At which strain along [010] under uniaxial stress does the volume per atom of La3Sn4 (Cmcm) come to 31.351 Å³, within 0.010 Å³? To answer this, PBE calculations are run in the unnamed plane-wave code at several settings. No run can be made at settings other than -2.25, -1.5, -0.75 and 0 %.

At 0 %, the first calculation gives 31.449 Å³.

Because stretching a crystal usually gives it more volume, and the value so far is too high, the workflow moves to -0.75 %. This run gives 31.348 Å³. This result is within the tolerance, so the search ends here.